Screening crystals of space group I4/mcm for a target mean nearest-neighbour distance

The candidates are 12 crystals of space group I4/mcm. The goal is a mean nearest-neighbour distance of 2.170 Å, within 0.030 Å. Each candidate is calculated separately with PET-OMAD-S in UPET. Each candidate's mean atomic mass is available before the search starts. The values are as follows.

<table>
<tr><th>candidate</th><th>mean atomic mass (u)</th></tr>
<tr><td>Ti5CoSb2</td><td>68</td></tr>
<tr><td>Zr2Ni</td><td>80</td></tr>
<tr><td>AlTlSe2</td><td>97</td></tr>
<tr><td>InTlSe2</td><td>119</td></tr>
<tr><td>GaTlSe2</td><td>108</td></tr>
<tr><td>HfV4Si3</td><td>58</td></tr>
<tr><td>KInSe2</td><td>78</td></tr>
<tr><td>In5Bi3</td><td>150</td></tr>
<tr><td>SrB2C2</td><td>27</td></tr>
<tr><td>Cr5B3</td><td>37</td></tr>
<tr><td>Ta2Rh</td><td>155</td></tr>
<tr><td>Ti5AlSb2</td><td>64</td></tr>
</table>

For crystals of space group I4/mcm, earlier results show a trend. Where the mean atomic mass is higher, the mean nearest-neighbour distance is mostly larger. The choice of candidates follows this trend.

The first candidate is HfV4Si3. Its mean nearest-neighbour distance comes out as 2.452 Å.

The value is too high. SrB2C2 is calculated next, because its mean atomic mass of 27 u is lower. The result is 1.798 Å.

A linear estimate from the last two results points to a mean atomic mass of about 45 u. The closest remaining candidate is Cr5B3, with 37 u. Its result is 2.073 Å.

The interval for the wanted mean atomic mass is now bounded by 37 u and 58 u. This interval follows from the results so far and the search rule. No untried candidate lies inside it, so the search ends here. In total, three runs were made. The nearest value came from Cr5B3, at 2.073 Å.